How the lattice parameter c of SnC (P6_3mc) depends on pressure: status of the search

I am looking for the pressure at which the lattice parameter c of SnC (P6_3mc) comes to 11.347 Å (within 0.020 Å), using PET-OMat-S in UPET. I have set up calculations at 0, 4, 8, 12 and 16 GPa only. Settings between these values are not possible.

My first calculation was at 0 GPa. The result is 11.736 Å. The value so far was too high. Since pressure usually shortens the lattice parameters, I moved to 4 GPa, on the side this points to, and obtained 11.618 Å. The linear estimate from the last two runs is about 13.2 GPa. At 12 GPa, the nearest setting I can use, the result is 11.425 Å. Fitting a line to the last two runs puts the target at about 15.2 GPa, so I went to 16 GPa as the nearest setting. It gives 11.341 Å. Since this is within the tolerance, no further runs were needed.